The target was a Debye temperature of 821.5 K, within 20.0 K, among 13 crystals that contain silicon. Each candidate was calculated separately with r2SCAN in the unnamed code. For all candidates, the mean atomic mass had been known in advance:

```json
[
  {"candidate": "CaCoNiSi2 (I-4m2)", "mean atomic mass (u)": 42.8},
  {"candidate": "Nb4Si2CN (P-3m1)", "mean atomic mass (u)": 56.7},
  {"candidate": "NiRuSi2 (P2_1)", "mean atomic mass (u)": 54.0},
  {"candidate": "SiSn (zinc blende)", "mean atomic mass (u)": 73.4},
  {"candidate": "VSi2 (P6_422)", "mean atomic mass (u)": 35.7},
  {"candidate": "MoSiGe (P4/nmm)", "mean atomic mass (u)": 65.6},
  {"candidate": "Si7Ge (Pmm2)", "mean atomic mass (u)": 33.7},
  {"candidate": "TaSi2 (P6_422)", "mean atomic mass (u)": 79.0},
  {"candidate": "TiMoSi2Ge2 (F222)", "mean atomic mass (u)": 57.5},
  {"candidate": "TaNbW2Si8 (P-1)", "mean atomic mass (u)": 72.2},
  {"candidate": "SiC7 (P3m1)", "mean atomic mass (u)": 14.0},
  {"candidate": "Si4SnC5 (I-4m2)", "mean atomic mass (u)": 29.1},
  {"candidate": "Hf2SiGeO8 (Cmmm)", "mean atomic mass (u)": 48.8}
]
```

In earlier results for crystals that contain silicon, those with a higher mean atomic mass had mostly shown a lower Debye temperature. The candidates were selected on this basis. Calculation began with NiRuSi2, whose Debye temperature came out at 548.8 K. The result fell short of the target, and VSi2, whose mean atomic mass was 35.7 u, was chosen for its lower mean atomic mass. It gave 826.7 K. The result matched the target of 821.5 K within the tolerance, so this crystal was the one sought.